The search covers 11 crystals that contain aluminium. The goal is a phonon-limited resistivity at 300 K within 1 μΩ cm of 32 μΩ cm, computed with PBEsol in the unnamed plane-wave code for one candidate after another.

Known Fermi velocities from earlier calculations, one per candidate:

```json
[
  {"candidate": "AlNi2Cu", "structure": "P4/mmm", "mean Fermi velocity (×10⁵ m/s)": 4.478},
  {"candidate": "AlNiAg", "structure": "I4mm", "mean Fermi velocity (×10⁵ m/s)": 7.275},
  {"candidate": "TiAl2Co", "structure": "P4/mmm", "mean Fermi velocity (×10⁵ m/s)": 3.117},
  {"candidate": "TiTaAlRh", "structure": "P4mm", "mean Fermi velocity (×10⁵ m/s)": 2.978},
  {"candidate": "ZrAl3", "structure": "Cu3Au type", "mean Fermi velocity (×10⁵ m/s)": 7.168},
  {"candidate": "AlNiCu2", "structure": "P4/mmm", "mean Fermi velocity (×10⁵ m/s)": 5.541},
  {"candidate": "AlCo2W", "structure": "P4/mmm", "mean Fermi velocity (×10⁵ m/s)": 3.879},
  {"candidate": "TaAl2Rh", "structure": "P4/mmm", "mean Fermi velocity (×10⁵ m/s)": 4.971},
  {"candidate": "Al2RhIr", "structure": "P3m1", "mean Fermi velocity (×10⁵ m/s)": 4.487},
  {"candidate": "Nb2AlC", "structure": "R-3m", "mean Fermi velocity (×10⁵ m/s)": 4.156},
  {"candidate": "Zr3Al", "structure": "Cu3Au type", "mean Fermi velocity (×10⁵ m/s)": 3.411}
]
```

Earlier results for crystals that contain aluminium show that those with a higher Fermi velocity mostly have a lower phonon-limited resistivity at 300 K. This guides the choice.

We begin with Nb2AlC. Its phonon-limited resistivity at 300 K comes out as 29 μΩ cm.

The result lies below the target. A crystal with a lower Fermi velocity comes next, Zr3Al (3.411 ×10⁵ m/s), and gives 32 μΩ cm.

That matches the target of 32 μΩ cm, and the search among the crystals stops here.